Finding the biaxial strain in the (0001) plane that gives HfTiMn2O6 (R3) a wanted density

We want the density of HfTiMn2O6 (R3) to be 6.75 g/cm³, within 0.01 g/cm³, and vary the biaxial strain in the (0001) plane to get there. The calculations use LDA in VASP. The available settings are -1, -0.5, 0, +0.5 and +1 %. Runs at other values are not possible.

We start at −1 % and obtain 6.85 g/cm³. The value so far is too high. Since stretching a crystal usually lowers its density, the next setting should lie on the side that corrects this, so the next run uses 0 %. It gives 6.78 g/cm³. A straight line through the last two runs reaches the target at about +0.43 %. The nearest available setting is +0.5 %, which gives 6.75 g/cm³. That is close enough to the target 6.75 g/cm³, and the search ends after three runs.